Among 12 crystals of space group Pm-3m, we look for one with a bulk modulus of 188.6 GPa ± 5.0 GPa. Candidates are calculated one by one with PBEsol in the unnamed plane-wave code.

Each candidate's mean nearest-neighbour distance is already available from earlier calculations, as shown here.

```
candidate  mean nearest-neighbour distance (Å)
CaSn3Se4                                  2.97
HfNb3CN3                                  2.21
CsK3F4                                    2.77
Lu4Sb3P                                   2.94
Ca3SnO                                    2.58
Ni3PdSi8                                  2.36
Lu4Bi3P                                   2.99
MgSc3O                                    2.40
Lu4As3P                                   2.78
ScIn3N4                                   2.31
CoRu3Si8                                  2.32
La3InN                                    2.74
```

Earlier calculations on crystals of space group Pm-3m show mean nearest-neighbour distances and bulk moduli mostly moving in opposite directions: a larger mean nearest-neighbour distance tends to come with a lower bulk modulus. The search relies on this. For CsK3F4, the first candidate, the calculated bulk modulus is 29.7 GPa. The result lies below the target. A crystal with a smaller mean nearest-neighbour distance comes next, ScIn3N4 (2.31 Å), and gives 185.2 GPa. This is the crystal the search was looking for. It took two runs.